# A target density of states near the Fermi level among crystals of space group Cmcm that contain nickel

Among 10 crystals of space group Cmcm that contain nickel, which has a density of states near the Fermi level of 0.65 states/eV per atom? We accept a deviation of 0.02 states/eV per atom. The density of states near the Fermi level comes from PBE calculations in FLEUR, one candidate at a time. Before these calculations, each structure was relaxed with PBEsol. The table gives the known mean atomic mass of each candidate.

```
candidate	mean atomic mass (u)
Ni3SiGe	55.36
Al2Ni	37.55
LaNi	98.80
NiB	34.75
AlNi	42.84
Ni2AuSn	108.27
NiP	44.83
TiNi	53.28
ZrNi	74.96
Fe2CoNi	57.33
```

A guide for crystals of space group Cmcm that contain nickel: when the mean atomic mass is higher, the density of states near the Fermi level is mostly higher. Earlier results show this.

NiP is tried first. Its density of states near the Fermi level is 0.42 states/eV per atom. The value is too low. Next comes ZrNi, whose mean atomic mass is higher, at 74.96 u. It gives 0.68 states/eV per atom. The result exceeds the target, so a lower mean atomic mass is needed. Fe2CoNi has 57.33 u and gives 0.86 states/eV per atom. The rule of thumb failed for Fe2CoNi. Its result is further from the target, so mean atomic mass is not the whole story. The search continues. We need to come down, so we choose TiNi, whose mean atomic mass is lower, at 53.28 u. This gives 0.66 states/eV per atom. This is the crystal we looked for.